### A target bulk modulus sought within crystals that contain strontium

From a set of 11 crystals that contain strontium, a crystal with a bulk modulus of 26 GPa (tolerance 5 GPa) is sought. The calculations are carried out with SevenNet-0+D3(BJ) in SevenNet 0.13.0, for one candidate at a time. The following table lists the formation energy of the candidates, taken from previous calculations.

```
candidate,formation energy (eV/atom)
Sr2ZnBiP (P2_1/m),-0.8320
Sr2HfSnO6 (C2/m),-2.9699
BaSrCuO3 (Imm2),-2.1069
Sr2ZrTiO6 (Amm2),-3.2749
Sr2ZnTeO6 (C2/m),-2.1473
SrLi3AlTe4 (P-43m),-0.7533
BaSrTiSnO6 (F-43m),-2.8017
SrLi3GaTe4 (P-43m),-0.6975
BaSrHfTiO6 (Pmmm),-3.3617
BaSr2MgGe2O8 (P-3m1),-2.6082
BaSrTl4O4 (P2/m),-1.4945
```

Among crystals that contain strontium, earlier results indicate that a higher formation energy mostly goes with a lower bulk modulus. The choice of candidates follows this trend.

The first candidate is BaSrTiSnO6, whose bulk modulus comes out as 160 GPa. With the value too high, SrLi3GaTe4 is chosen next for its higher formation energy of -0.6975 eV/atom. The calculation returns 25 GPa. The result is within the tolerance, and the search ends with this crystal.